## Selection of a crystal by band gap from crystals that contain aluminium

The target was a band gap of 1.95 eV, within 0.10 eV, among 11 crystals that contain aluminium. Calculations used HSEsol in VASP, one candidate at a time. The geometries came from an earlier relaxation with PBEsol.

The candidates and their known mean atomic masses are listed below.

| candidate | mean atomic mass (u) |
|---|---|
| AlBAs2 (P3m1) | 46.9 |
| AlGa3InAs5 (C2) | 72.6 |
| LaAlSi (I4_1md) | 64.7 |
| AlN (WC type) | 20.5 |
| AlIn3Sb4 (P-43m) | 107.3 |
| ScAlN2 (P-4m2) | 25.0 |
| AlGa2InS6 (R3) | 47.4 |
| ScAlO3 (R3c) | 24.0 |
| Sc2AlBiO6 (R3) | 42.2 |
| AlAgO2 (P6_3/mmc) | 41.7 |
| Al3Ga2InAs3P3 (P1) | 54.4 |

For crystals that contain aluminium, earlier results indicated that the band gap was mostly smaller when the mean atomic mass was higher. Candidates were picked on that basis.

First, ScAlO3 was calculated. Its band gap came out as 6.64 eV.

The result lay above the target. The next candidate, AlGa3InAs5, had a higher mean atomic mass (72.6 u) and gave 1.24 eV.

A straight line through the two latest results set the target near a mean atomic mass of 66.2 u, so LaAlSi, at 64.7 u, was calculated next. It gave 0.00 eV.

LaAlSi did not follow the rule of thumb: its result moved away from the target. Factors besides the mean atomic mass played a part, and further candidates were calculated. Since the value fell short of the target, AlAgO2 was chosen for its lower mean atomic mass of 41.7 u. Its result was 2.94 eV.

From the last two points, a straight line gave about 49.4 u for the mean atomic mass at the target. AlGa2InS6, with 47.4 u, was nearest among those left and gave 1.86 eV.

This crystal met the target, so the search stopped here.